**In search of the right biaxial strain in the (0001) plane: the density of LaSeF (P6_3/mmc)**

For LaSeF (P6_3/mmc), I searched for the biaxial strain in the (0001) plane that sets its density to 6.459 g/cm³, within 0.020 g/cm³, using PBEsol in VASP 6.6.1. Only the following settings could be computed: -1, 0, +1 and +2 %.

I began with 0 %, which gives 6.412 g/cm³.

So far the value was too low. It is well established that stretching a crystal usually lowers its density, so the next setting to try was -1 %, and it gave 6.491 g/cm³.

Neither -1 % nor 0 % comes close enough, even though these neighbouring settings bracket the target of 6.459 g/cm³. Of the two, -1 % gets nearer, with 6.491 g/cm³. Drawing a straight line between their results, I estimate the target would be reached at about -0.6 %.